At which biaxial strain in the (111) plane does the strain normal to the plane of TiPtGe (half-Heusler) come to −0.736 %, within 0.080 %? Calculations with PBEsol in the unnamed plane-wave code give the answer. Keep in mind that runs exist for -1, -0.5, +0.5 and +1 % only.

The search begins with a run at +0.5 %. The result is −0.387 %.

The value so far is too high. Since a crystal that is stretched in a plane usually gets thinner across it, the next run moves to +1 %, which gives −0.764 %.

That is close enough to the target of −0.736 %, and the search ends after two runs.